We want to know at which biaxial strain in the (0001) plane the density of RhMo (R-3m) comes to 11.66 g/cm³, allowing a deviation of 0.03 g/cm³. Calculations with PBEsol in the unnamed plane-wave code give the answer. Calculations are available at -1, 0, +1 and +2 % and at no other settings.

The first run, at 0 %, gives 11.50 g/cm³. To correct a value that is too low, we use the fact that stretching a crystal usually lowers its density. This leads to -1 %, and the run gives 11.67 g/cm³. This is within the tolerance, so the search ends after two runs. For exactly 11.66 g/cm³, interpolation between the runs gives a setting of about -0.94 %.